# A crystal with a target lattice parameter a among crystals of space group Fm-3m that contain cobalt

The target is a lattice parameter a of 5.6762 Å, within 0.0600 Å, among 8 crystals of space group Fm-3m that contain cobalt. Each candidate's lattice parameter a is calculated in turn with MEAM in LAMMPS.

For every candidate, the mean atomic mass is known in advance:

```
candidate	mean atomic mass (u)
Co7Ni	59
FeCoNi6	58
Fe3Co	57
CoPt7	178
Co7Pt	76
FeCo3	58
CoNi7	59
MnFeCo6	58
```

In earlier results for crystals of space group Fm-3m that contain cobalt, the lattice parameter a was mostly larger where the mean atomic mass was higher. I took this as the guide for the search.

The first candidate is MnFeCo6, with a lattice parameter a of 7.1136 Å.

The result is above the target, so I took Fe3Co, with a lower mean atomic mass of 57 u. It gives 5.7089 Å.

So this crystal is the one that was wanted, and no further candidates need to be checked.